## Determination of the strain along the line at right angles to a shortest lattice vector under uniaxial stress required for a target electron affinity in GeS (single layer)

The strain along the line at right angles to a shortest lattice vector under uniaxial stress at which the electron affinity of GeS (single layer) reaches 3.84 eV, within 0.01 eV, was determined from LDA calculations performed with PySCF 2.15.1. The atomic positions and cell parameters had been optimized with PBEsol before these calculations were performed. Only the settings -0.8, 0, +0.8 and +1.6 % could be sampled in the calculations.

The search was started at 0 %, where 3.78 eV was found. The value was too low. To establish the direction of the change, a further run was carried out at +1.6 %, which gave 3.84 eV. The deviation from the target of 3.84 eV is smaller than the tolerance, and the search was stopped at this point.